### Finding the biaxial strain in the (0001) plane that gives GaS (R-3m) the minimum direct gap I want

To find the biaxial strain in the (0001) plane at which GaS (R-3m) has a minimum direct gap of 1.22 eV (within 0.06 eV), I ran a series of LDA calculations with the unnamed code. The choice is restricted to -2.4, -1.2, 0, +1.2 and +2.4 %, since those are the only settings at which runs can be made.

The first run, at 0 %, gives 1.50 eV. That is too high, and since a single run does not show which way to go, a second run was made at +2.4 %, giving 0.90 eV.

Drawing a straight line through the two most recent points puts the target near +1.1 %, so the next run is at +1.2 %, the closest setting available, and it yields 1.19 eV. That falls within the tolerance, so no further runs are needed.